Finding the pressure that gives Nb2MoO8 (Cmm2) a target volume per atom

At which pressure does the volume per atom of Nb2MoO8 (Cmm2) reach 13.54 Å³, within 0.03 Å³? We answer this with PBEsol calculations in SIESTA 5.4.2. Keep in mind that runs are possible only at 0, 2.5, 5 and 7.5 GPa.

At 0 GPa, the starting point, the result is 13.93 Å³.

So far the result is too high. We know that pressure lowers the volume per atom, and this tells us which side to move to. The next setting is 2.5 GPa, and it gives 13.74 Å³.

The linear estimate from the two latest results is about 5.1 GPa. The closest setting to that is 5 GPa, which gives 13.56 Å³.

This is close enough to 13.54 Å³, so the search is complete after three runs.